Adjusting the biaxial strain in the (0001) plane to set the in-plane stress of Cd2TeSe (R3m)

Calculations with PBE in the unnamed code were made to find at which biaxial strain in the (0001) plane the in-plane stress of Cd2TeSe (R3m) would come to 1.296 GPa, with a tolerance of 0.100 GPa. No settings other than -2, -1, +1 and +2 % could be used for the runs.

A first run was made at −1 %. It gave −0.712 GPa. So far the result had been too low. It is known that more stretching needs more tensile stress. The search therefore moved to +1 %, and this gave 0.686 GPa.

By a linear estimate through the last two points, the target lay at about +1.9 %. At +2 %, the nearest setting that could be used, the result was 1.333 GPa. With this value inside the tolerance, the search was complete after three runs.

The following table gathers all the runs in the order in which they were made.

```
strain (%),in-plane stress (GPa)
-1,-0.712
1,0.686
2,1.333
```